Our aim was to find a candidate among 12 point defects in crystals that contain gallium with a substitution energy within 0.10 eV of 2.57 eV. The calculations were done one crystal at a time in the unnamed code with PBEsol.

The table below lists the distance to the site's neighbours of each candidate, taken from earlier calculations.

```
candidate     crystal structure                      defect  mean distance to neighbours (Å)
YSc2Ga2N5                  R-3m  Cd-doped, cell of 30 atoms                           2.3261
Ga6In2Sb3As5               P3m1  Sn-doped, cell of 48 atoms                           2.6849
ZnGa2O4                  spinel  Bi-doped, cell of 28 atoms                           2.1996
Ga3AlAs4                  Pm-3m  Sn-doped, cell of 32 atoms                           2.7826
Ga2Ag2TeS3                   C2  Ge-doped, cell of 32 atoms                           2.4790
Lu3GaO6                     R-3  Cd-doped, cell of 40 atoms                           2.1941
AlGa3As2P2                   Cm  Pb-doped, cell of 32 atoms                           2.7050
Zn2GaAgSe4                I-42m   P-doped, cell of 32 atoms                           2.3328
ScGaCu2O4                 P-3m1  Cd-doped, cell of 32 atoms                           2.2335
Ga4SnSb2Te                I-42m  Se-doped, cell of 32 atoms                           2.6009
Al4Ga3P7                    R3m  Zn-doped, cell of 42 atoms                           2.3492
GaN                 zinc blende  As-doped, cell of 54 atoms                           2.2390
```

Previous results for point defects in crystals that contain gallium suggest that the distance to the site's neighbours and the substitution energy tend to move in opposite directions: a larger distance to the site's neighbours mostly means a lower substitution energy. We let this guide our choice.

For Zn-doped Al4Ga3P7, our first candidate, we get a substitution energy of 1.07 eV. That falls short of the target. Moving to a smaller distance to the site's neighbours, we tried Cd-doped Lu3GaO6 at 2.1941 Å, which gives 4.27 eV. Following a straight line through the last two points, the target should be at a distance to the site's neighbours of roughly 2.2765 Å. As-doped GaN (2.2390 Å) is the closest remaining candidate, and it gives 3.39 eV. The linear estimate from the last two results is a distance to the site's neighbours of about 2.2808 Å. We chose Cd-doped YSc2Ga2N5, the nearest of those left at 2.3261 Å, and got 2.53 eV. This matches 2.57 eV within the tolerance, so the search is over.